# Matching a target ionisation energy within a set of films with (100) faces

Our question is which of 9 films with (100) faces has an ionisation energy of 5.3 eV, allowing a tolerance of 0.1 eV. We calculate the ionisation energy with PBEsol in GPAW, one candidate after another. The table below lists the mean nearest-neighbour distance of all candidates, taken from calculations done earlier.

| candidate | crystal structure | film | mean nearest-neighbour distance (Å) |
|---|---|---|---|
| Al2BP3(100) | I-4m2 | 3.6 Å | 2.108 |
| LaNbSi2O8(100) | I-4m2 | 10.3 Å | 1.736 |
| Ga4InAs5(100) | I-4 | 9.1 Å | 2.518 |
| MgGeO3(100) | C2/m | 16.0 Å | 1.873 |
| Ga2InSbAs2(100) | Imm2 | 8.4 Å | 2.515 |
| BPS4(100) | I-4 | 10.6 Å | 1.939 |
| AlGa4As5(100) | Imm2 | 4.0 Å | 2.407 |
| Cu2GeTe3(100) | Imm2 | 4.3 Å | 2.495 |
| In3As2P(100) | I-4m2 | 6.4 Å | 2.584 |

To choose among the candidates, we rely on earlier results for films with (100) faces. In those, a larger mean nearest-neighbour distance has mostly been accompanied by a lower ionisation energy. For Ga2InSbAs2(100), the first candidate, the result is 4.8 eV. To bring the value up toward the target, we pick a crystal with a smaller mean nearest-neighbour distance, namely AlGa4As5(100) with 2.407 Å. It yields 5.3 eV. This crystal therefore meets the target of 5.3 eV within the tolerance, and the search stops after two runs.